At which share of Li replaced by K the volume per atom of Li2S (antifluorite) comes to 25.204 Å³, within 0.900 Å³, is settled here by calculations with PBEsol in VASP 6.6.1. Only the settings 0, 37.5, 50, 87.5 and 100 % were available for the runs.

At 100 %, the first run yields 32.997 Å³. A value that is too high at an end of the range leaves just one direction to go. So the search moves to 87.5 %. This run gives 31.003 Å³. From a straight line through the last two points, about 51 % should reach the target. Running at the nearest setting, 50 %, gives 25.509 Å³. Here the tolerance is met, and the search stops after three runs in total.